# Finding the biaxial strain in its plane that gives W2Se3S (single layer) a chosen work function

Using PBE in GPAW 26.7.0, we vary the biaxial strain in its plane for W2Se3S (single layer) until its work function comes to 5.146 eV, within 0.004 eV. The set of possible settings is limited to -0.5, 0, +0.5 and +1 %.

The search begins with a run at 0 %, which gives 5.091 eV. Too low so far, and with one point the direction is unknown. The run at +0.5 % gives 5.115 eV.

A straight line through the two latest results hits the target at about +1.15 %. The closest setting is +1 %, with a result of 5.144 eV. This meets the target of 5.146 eV within the tolerance, so no further runs are needed. In total the search took three runs.